Work function across films that contain aluminium: locating a wanted value

This search goes through 12 films that contain aluminium to find one whose work function is 4.0 eV, within 0.1 eV. Candidates are run one at a time with PBE in GPAW 26.7.0.

The table below lists the mean nearest-neighbour distance of every candidate, as known from earlier calculations.

```
candidate      crystal structure    film  mean nearest-neighbour distance (Å)
Al5Co2(100)                 C2/m   8.4 Å                                 2.55
Li3Al2(0001)                R-3m  14.1 Å                                 2.70
Al3Ga(010)                  C2/m   8.8 Å                                 2.79
AlCuPt(010)                 Ima2   9.8 Å                                 2.43
HfAl3(100)                I4/mmm  10.0 Å                                 2.83
TaAl12(001)                 Im-3   3.8 Å                                 2.72
LaMgAlAu(110)              F-43m  12.7 Å                                 2.98
AlNi(110)              CsCl type   8.2 Å                                 2.46
TiAl2(100)                  Cmmm   7.9 Å                                 2.76
Al4CuRu(100)                I422   9.0 Å                                 2.53
Ti2AlAs(100)                Imm2   3.4 Å                                 2.58
YAlGe(100)                  Cmcm   6.1 Å                                 2.78
```

To choose the next candidate, the workflow relies on earlier results for films that contain aluminium: in these, a larger mean nearest-neighbour distance mostly comes with a smaller work function.

First up is Li3Al2(0001), with a result of 4.2 eV. The target lies below this result, so the search continues with Al3Ga(010), which has a larger mean nearest-neighbour distance of 2.79 Å. It yields 3.9 eV. Since this matches 4.0 eV within the tolerance, the search ends with this crystal.